Finding a crystal of chosen band gap among crystals that contain selenium

This brief searches 13 crystals that contain selenium for a band gap of 0.69 eV within 0.07 eV. Candidates are calculated one by one with LDA (VWN) in FLEUR MaX-R8.1. The crystal structures had been relaxed beforehand with PBEsol.

The mean atomic mass of each candidate is already known and is listed below.

```
candidate   structure  mean atomic mass (u)
SrSe        rock salt                 83.30
Zn2SeS          P-4m2                 60.45
ZnCd2SeS2        Imm2                 72.22
Ba2Ag2SeC       P-6m2                 96.90
Cd4Se3S         P-43m                 89.83
HgCdSe2          P3m1                117.74
Ni3Pb2Se2        R-3m                106.92
Cd2SeS           R-3m                 83.96
Cd2Hg2Se3S         Pm                111.87
Sn2TeSe          R-3m                111.00
ZrSeO          P4/nmm                 62.06
Zn4SeS3         P-43m                 54.58
Cd3SeS2            Cm                 80.05
```

The choice is guided by earlier results for crystals that contain selenium: where the mean atomic mass is higher, the band gap is mostly smaller.

1. Candidate one is Ni3Pb2Se2: 0.00 eV.
2. As the value is below the target, Cd4Se3S is chosen next for its lower mean atomic mass of 89.83 u. It yields 0.43 eV.
3. By a linear estimate, the target corresponds to a mean atomic mass of about 79.50 u. Of the remaining candidates, Cd3SeS2 is closest at 80.05 u. Its result is 0.66 eV.

That matches the target of 0.69 eV within the tolerance, so this is the crystal looked for, found after three runs.